The question is which biaxial strain in the (0001) plane brings the in-plane stress of WMoS4 (P-6m2) to 2.692 GPa, within 0.500 GPa. Calculations with PET-OMat-S+D3(BJ) in UPET answer it. The set of possible settings is limited to -2, -1, +1 and +2 %.

The first run, at -1 %, gives -2.811 GPa.

So far the result is too low. Since more stretching needs more tensile stress, the next setting is +1 %. It gave 2.604 GPa.

This is within the tolerance. The search ends.